Control of lattice parameter a in VWO5 (I4mm) by pressure

The objective is a lattice parameter a of 5.103 Å for VWO5 (I4mm), to within 0.002 Å, by adjusting the pressure. Each run is a PBE calculation in VASP. Only the following settings can be evaluated: 0, 3, 6 and 12 GPa.

At 0 GPa, the initial run gives 5.129 Å.

The value so far is too high. Since pressure usually shortens the lattice parameters, the next run uses 6 GPa, which gives 5.103 Å.

This meets the tolerance, and the search is complete after two runs.